For SiC (P3m1), the biaxial strain in the (0001) plane giving a density of 2.99 g/cm³ (within 0.01 g/cm³) is determined by SevenNet-l3i5 calculations in SevenNet. Runs can be made at 0, +1.2, +2.4 and +3.6 % and at no other settings.

The first run, at 0 %, gives 3.17 g/cm³. The value so far is too high. Since stretching a crystal usually lowers its density, the next setting is +2.4 %, which gives 3.05 g/cm³.

A straight line through the two latest results meets the target near +3.6 %, so +3.6 % is run next. It gives 2.99 g/cm³. The result meets the target of 2.99 g/cm³ within tolerance, so the search stops here, after three runs.